**The transverse strain of TiO2 (Pbca) as a function of strain along [010] under uniaxial stress: locating a target value**

We look for the strain along [010] under uniaxial stress that brings the transverse strain of TiO2 (Pbca) to 0.91 %, allowing a tolerance of 0.09 %. The calculations use rigid-ion Morse in LAMMPS. Calculations are available only at -3, -1.5, +1.5 and +3 %, so the answer has to be one of these settings.

A first calculation at +3 % yields -0.83 %.
-1.5 % is the next choice: the value is too low, and a crystal that is stretched in one direction usually shrinks across it. It yields 0.45 %.
Drawing a straight line through the last two results, we expect the target near -3.1 %. We therefore run at -3 %, the closest available setting, and obtain 0.93 %.
That is close enough to 0.91 %, and the search stops after three runs.

All of the calculations mentioned so far appear below, listed in the order in which they were run.

```
strain (%)  transverse strain (%)
3                           -0.83
-1.5                         0.45
-3                           0.93
```